This page records a search among 11 films that contain caesium for an ionisation energy of 4.2 eV (tolerance 0.1 eV). Each candidate was calculated individually with HSE06 as implemented in VASP. The crystal structures used here had previously been relaxed with PBEsol.

Earlier calculations provide the band gap for every candidate, as given in the following table.

\begin{tabular}{lrrr}
\hline
candidate & crystal structure & film & band gap (eV) \\
\hline
Cs3H3Br2F4(100) & – & 9 Å, Br at the surface & 5.289 \\
CsRbTiF6(11-20) & P3m1 & 12.1 Å & 6.631 \\
CsRbSnF6(11-20) & P3m1 & 12.4 Å & 7.352 \\
CsI(001) & rock salt & 11.4 Å & 4.905 \\
CsSO2F(010) & Pnma & 12.6 Å & 5.859 \\
Cs2WCl4F2(110) & – & 7 Å, F at the surface & 0.834 \\
Cs2SnBrCl5(100) & I4mm & 14.8 Å & 3.645 \\
Cs2Ga2Br3Cl3(110) & Fmm2 & 11.3 Å & 1.635 \\
Cs2TiBr2Cl4(110) & Imm2 & 18.0 Å & 2.931 \\
Cs2GeCl6(111) & Fm-3m & 5.9 Å & 3.871 \\
Cs2PtI2Br4(110) & – & 8 Å, I at the surface & 1.748 \\
\hline
\end{tabular}

Within films that contain caesium, the band gap and the ionisation energy have mostly risen together in earlier results, those with a larger band gap having a higher ionisation energy. The next candidate is chosen accordingly.

The value obtained for Cs2SnBrCl5(100), the starting candidate, is 7.9 eV. To lower the result, a candidate with a smaller band gap is needed. Cs2WCl4F2(110), at 0.834 eV, gives 4.1 eV. This is the crystal that was looked for, and the search concludes after two runs.